One candidate at a time, the bulk modulus is calculated with PBE in SIESTA until one of 12 crystals of space group Im-3m gives 201.3 GPa within 7.0 GPa. Candidates and their mean nearest-neighbour distance from prior calculations:

```
candidate,mean nearest-neighbour distance (Å)
Cs4I3Cl,3.880
Sr3Ca4La,3.838
Cs4IBr3,3.791
Mg3ScAg4,2.924
Cs4ICl3,3.694
Al4RhIr3,2.612
MgSc3Ag4,2.958
Cs4I3Br,3.905
Li3Mg5,3.004
SrCa4La3,3.740
LiMg7,3.065
Al4RhRu3,2.603
```

The choice of candidate relies on earlier results for crystals of space group Im-3m, in which a larger mean nearest-neighbour distance mostly came with a lower bulk modulus.

1. Run 1: SrCa4La3. Result 24.0 GPa.
2. Since the value is below the target, Al4RhRu3 follows, with its smaller mean nearest-neighbour distance of 2.603 Å. It gives 200.0 GPa.

This crystal is the one sought. Search complete.